The question is which biaxial strain in the (001) plane brings the in-plane stress of Ge2SiN4 (P2_1/m) to 5.711 GPa, within 0.600 GPa. Runs with LDA in CP2K 2026.2 are used to find it. The calculations are available only at the following settings: -1.5, -0.75, +0.75 and +1.5 %.

A first calculation is made at −0.75 %. It yields −3.095 GPa.

The value obtained so far was too low. It is known that more stretching needs more tensile stress. The next run therefore used +1.5 %, on the side this points to. It gave 5.894 GPa.

This value is within the tolerance. The search ends after two runs.